Calculations with CP2K 2026.2 at the LDA level are applied to 15 crystals that contain oxygen, one at a time, to find a crystal whose effective electron mass is 1.59 mₑ within 0.05 mₑ.

Previous calculations have established the band gap for each candidate, and the table that follows gathers these results.

```
candidate     structure  band gap (eV)
ScAl2GaO6            R3           4.56
MgScGaO4            R3m           3.25
Mg3ZnO4            R-3m           3.24
ZrAl2O5            Cmcm           4.74
MgTiO3               Cm           2.58
PbZrO3             P4mm           1.96
SiO2             P6_222           6.99
SiGeSn2O8          Imm2           1.94
Zn2Al2GaInO8       C2/m           2.56
Mg2Zn3O5          I-4m2           1.48
YGa2InO6             R3           2.43
Sn2CO6               C2           1.86
B2O3             P3_121           6.37
ScTiInSiO7           P1           3.43
In4SiSnO10         Amm2           1.25
```

Among crystals that contain oxygen, earlier results indicate that a larger band gap mostly goes together with a larger effective electron mass, which served as a guide in selecting the next candidate.

Calculated first, PbZrO3 has an effective electron mass of 0.31 mₑ. Since the target is undershot, the next candidate is ZrAl2O5, whose band gap is larger at 4.74 eV, and it returns 1.46 mₑ. Too low a result leads next to B2O3, whose band gap of 6.37 eV is larger, and the calculation gives 1.60 mₑ. The crystal thus satisfies the requirement, and the search concluded after three runs.